Out of 12 crystals of space group P-31m, we want the one with a minimum optical phonon frequency of 110.27 cm⁻¹, give or take 3.00 cm⁻¹. Each candidate gets its own PBEsol run in the unnamed code.

Each candidate has a known mean nearest-neighbour distance from earlier calculations. They are listed below.

```
candidate,mean nearest-neighbour distance (Å)
Mn2FeP6C6,1.711
FeCo8Ni3,2.450
Fe2Ir7,2.617
V6CN2,1.974
Nb6CN2,2.153
Ta6CN2,2.151
Ni2Cu7,2.491
CaRh2O6,1.981
Ag2Au7,2.869
Ag2Pd7,2.746
Co7Ni2,2.436
Mn2Ir7,2.609
```

Earlier results for crystals of space group P-31m show a pattern. Those with a larger mean nearest-neighbour distance mostly have a lower minimum optical phonon frequency. We use that to pick the next candidate.

1. For Ag2Au7, the minimum optical phonon frequency is 45.47 cm⁻¹. That's our starting point.
2. The value is too low, so we move to a smaller mean nearest-neighbour distance. We take Co7Ni2 (2.436 Å) and get 133.18 cm⁻¹.
3. From the last two points, a straight line gives a mean nearest-neighbour distance of roughly 2.549 Å. Ni2Cu7 is closest among the rest, at 2.491 Å. We get 108.67 cm⁻¹.

So this is the crystal we were looking for.